For TlBiS2 (R-3m), the band gap is to be brought to 0.402 eV within 0.008 eV by choosing the pressure. Runs use PBE in GPAW. The structures had been relaxed beforehand with r2SCAN. No setting other than 0, 0.5, 1, 1.5 and 2 GPa can be run.

The first run, at 0 GPa, gives 0.441 eV. Since the first run sat at the edge of the available settings and its value was too high, the remaining settings all lie on one side. Of these, 0.5 GPa is tried next and gives 0.401 eV. That is within the tolerance, so the search ends here.